We searched for the share of Pb replaced by Sn that gave Pb6TeSe2S3 (C2/m) a volume per atom of 25.49 Å³, within 0.10 Å³. The calculations used PBEsol in GPAW. The available settings were 0, 33.3, 66.7, 83.3 and 100 %. No others could be used.

At 66.7 %, the first run gave 26.31 Å³. This was too high. With one run only, the direction was unknown. A run at 0 % gave 27.69 Å³. The step led away from the target. On the other side, at 83.3 %, we got 25.89 Å³. That moved toward the target, but too little. We went further, to 100 %. It gave 25.55 Å³. That fell within the tolerance. No further run was needed.

The runs were as follows, in order.

```
share replaced (%)  volume per atom (Å³)
66.7                               26.31
0                                  27.69
83.3                               25.89
100                                25.55
```